# Searching crystals that contain oxygen for a target refractive index

We seek a crystal among 11 crystals that contain oxygen with a refractive index of 1.66, within 0.03. The refractive index is computed for one candidate at a time. The calculations use PBEsol in VASP 6.6.1.

Each candidate's band gap was calculated before. The values are listed here.

```
candidate,band gap (eV)
Y2HfGeO7 (Cm),4.294
LaLuAl2O6 (I-42m),3.770
Si2GeSnO8 (I-4m2),1.632
K2BaGeO4 (I-4),2.837
ScInCu2O4 (P2/m),1.372
Be4S3O (P-43m),2.324
Zn2GeO4 (spinel),1.403
CaSnO3 (R-3),3.038
Zr2HfO6 (C2),4.646
LiBrO3 (R3m),3.563
ZrHf2TiO8 (Imm2),2.582
```

The choice rests on earlier results for crystals that contain oxygen. There, a larger band gap mostly comes with a lower refractive index. First candidate: LiBrO3, with a refractive index of 1.70. Too high. The next candidate needs a larger band gap. We take LaLuAl2O6, at 3.770 eV. The result is 2.11. LaLuAl2O6 did not behave as expected. Its value moved away from the target. The band gap alone does not decide the result. We continue. Being too high, this pointed to a crystal with a larger band gap. The choice was Zr2HfO6, with 4.646 eV, and it gave 1.67. The result meets 1.66. So this crystal is the answer.